Which of 10 point defects in crystals that contain lithium has a substitution energy of 3.99 eV, within 0.10 eV? Candidates are calculated one by one with r2SCAN in the unnamed code. Known from earlier calculations, the change in volume per atom values of the candidates are as follows.

| candidate | crystal structure | defect | change in volume (%) |
|---|---|---|---|
| LiAsSe2 | C2/m | P-doped, cell of 32 atoms | -0.40 |
| Li2NbBiO6 | R3 | Pb-doped, cell of 70 atoms | 2.47 |
| Li2GeO3 | Cmc2_1 | Si-doped, cell of 36 atoms | -1.27 |
| NaLiNb2O6 | R3 | F-doped, cell of 40 atoms | 0.47 |
| LiMg7 | P-6m2 | Zn-doped, +0.5% biaxial strain in the (0001) plane, cell of 24 atoms | -1.11 |
| Li2O | Pnma | Rb-doped, cell of 48 atoms | 8.73 |
| Li2ZrTeO6 | R3 | Cu-doped, cell of 40 atoms | 0.85 |
| Ac4LiHgGe2 | R-3m | Mg-doped, cell of 32 atoms | -0.03 |
| LiAg2Sn | Heusler | In-doped, cell of 32 atoms | -0.37 |
| Cs2LiYCl6 | Fm-3m | Rb-doped, cell of 40 atoms | -0.51 |

Among point defects in crystals that contain lithium, those with a larger change in volume per atom mostly have a higher substitution energy, according to earlier results. The choice follows that. First up: Si-doped Li2GeO3. Result: -3.57 eV. The last result is below the target, so the search moves to a larger change in volume per atom. Rb-doped Li2O, with 8.73 %, gives 4.02 eV. Done in two runs: this crystal is the one that was looked for.